## Searching crystals that contain cobalt for one with the wanted volume per atom

The question was which of these 14 crystals that contain cobalt reaches a volume per atom of 9.099 Å³, give or take 0.400 Å³. I worked through them one by one with PBE in VASP 6.6.1.

I already had the mean atomic mass for all of them:

| candidate | mean atomic mass (u) |
|---|---|
| TmZn2CoAs3 (Pnma) | 83 |
| Al5Co12Re12 (I-43m) | 106 |
| FeCo2Ni2 (I4/mmm) | 58 |
| ZrCo2H4 (I4_1/a) | 30 |
| MnCoPd2 (Pmmm) | 82 |
| FeCoB (Amm2) | 42 |
| Ti4Ga2FeCo5 (Amm2) | 57 |
| Y2CoSb2 (P6_3/mmc) | 96 |
| TaNb6Co6C8 (P6/m) | 57 |
| CoRu7 (Cmmm) | 96 |
| Co3Tc (Cu3Au type) | 68 |
| Zn2GaCoN (P4/mmm) | 55 |
| ErIn2Co9 (P6_3/mmc) | 77 |
| Ho2CoSi2 (C2/m) | 89 |

I chose with one rule in mind: for crystals that contain cobalt, earlier results show the mean atomic mass and the volume per atom mostly rise together, so a higher mean atomic mass points to a larger volume per atom.

1. The first crystal I calculated was FeCo2Ni2, which gave 11.065 Å³.
2. Too high. Next I took FeCoB, whose mean atomic mass is lower (42 u), and got 8.845 Å³.

So this is the crystal I was looking for, and I stopped after two runs.